Which of 12 crystals that contain titanium has a mean nearest-neighbour distance of 2.629 Å, within 0.030 Å? The mean nearest-neighbour distance is calculated for one candidate at a time, with PET-MAD-S 1.6 in UPET 0.3.1.

For all candidates, the mean atomic mass is known in advance:

| candidate | mean atomic mass (u) |
|---|---|
| Ti4VCN4 (Immm) | 31.0 |
| Ti7NbS8 (P-6m2) | 42.8 |
| ZrTiGe2O6 (Fm-3m) | 38.0 |
| Ti2Al10W3Mo (P4mm) | 63.3 |
| Ti2TaMoSi4 (Pmm2) | 60.6 |
| TiTa (P4/mmm) | 114.4 |
| Ti2NbAl9 (C2/m) | 36.0 |
| Zr2TiN3 (P-3m1) | 45.4 |
| TiNb3 (P4/mmm) | 81.6 |
| Ti7Ir (Pm-3) | 65.9 |
| HfTiSn2O6 (Amm2) | 56.0 |
| ZrTi3Nb2N6 (P4/mmm) | 42.1 |

For crystals that contain titanium, earlier results indicate that a higher mean atomic mass mostly goes with a larger mean nearest-neighbour distance, and the choice of candidates is guided by this.

We begin with Ti4VCN4, which gives 2.100 Å. The value is below the target, which points to a higher mean atomic mass. Accordingly, Ti2Al10W3Mo (mean atomic mass 63.3 u) is calculated and gives 2.692 Å. From the last two results, a linear estimate places the target near a mean atomic mass of 59.9 u. Ti2TaMoSi4, with 60.6 u, is the nearest candidate left and gives 2.626 Å. The result falls within the tolerance, and the search among the crystals stops here after three runs.